### Setting the in-plane stress of Sr2TaAlO6 (P4/mmm) by biaxial strain in the (001) plane

Target: an in-plane stress of 3.834 GPa, within 0.800 GPa, for Sr2TaAlO6 (P4/mmm). Setting varied: biaxial strain in the (001) plane. Method: PET-MAD-S 1.6 in UPET. Only the settings -2, -1, +1 and +2 % can be computed.

The search starts at −1 %, which gives −3.980 GPa. The value so far is too low. Since more stretching needs more tensile stress, the next run uses +2 %, which gives 6.825 GPa. By a linear estimate the target lies at about +1.2 %. The run at +1 %, the nearest setting, gives 3.590 GPa. This is within the tolerance, so the search ends.

The table gives every run from this text, in order of execution.

\begin{tabular}{lr}
\hline
strain (\%) & in-plane stress (GPa) \\
\hline
-1 & -3.980 \\
2 & 6.825 \\
1 & 3.590 \\
\hline
\end{tabular}